This search looked among 14 crystals that contain antimony for one with an estimated Vickers hardness of 3.0 GPa, within 0.1 GPa, calculating one candidate after another with SevenNet-l3i5 in SevenNet 0.13.0. Values of the bulk modulus from earlier calculations are given below for all candidates.

```
candidate          bulk modulus (GPa)
AlGa2Sb3 (I-4m2)                31.52
GaInSb2 (R3m)                   32.09
Al3SbAs2 (C222_1)               60.35
B5SbAs4 (R3m)                  114.74
Al2SbAs (P3m1)                  54.27
Al2SbAs (P-4m2)                 58.38
Ga3SbAs2 (P3m1)                 52.41
Ga2InSbAs2 (P3m1)               44.25
Ga2In3Sb3As2 (Cm)               42.06
Ga2InSb3 (Cmc2_1)               32.85
AlIn4Sb5 (R3m)                  38.36
GaIn3Sb2As2 (R3m)               40.17
Ga2SbAs (P3m1)                  44.33
AlIn4Sb5 (Cm)                   38.42
```

For crystals that contain antimony, a higher bulk modulus had mostly gone with a higher estimated Vickers hardness in earlier results, and this was used to decide which candidate to try.

1. For Al3SbAs2, the first candidate, the estimated Vickers hardness came out as 3.9 GPa.
2. Since the value exceeded the target, Ga3SbAs2, with its lower bulk modulus of 52.41 GPa, was taken next, giving 3.8 GPa.
3. This was too high, so a crystal with a lower bulk modulus came next: Ga2In3Sb3As2, whose bulk modulus was 42.06 GPa. It gave 2.6 GPa.
4. Drawing a straight line through the last two results gave a bulk modulus of about 45.51 GPa. Ga2SbAs, at 44.33 GPa, was closest among those left and gave 3.4 GPa.
5. The result was too high. Next came Ga2InSbAs2, with a lower bulk modulus of 44.25 GPa, which gave 3.2 GPa.

The search ended without a match. From the results so far and the rule that guided the search, the wanted crystal was expected to have a bulk modulus between 42.06 GPa and 44.25 GPa, but none of the untried candidates fell in that range. The closest result was that of Ga2InSbAs2, at 3.2 GPa.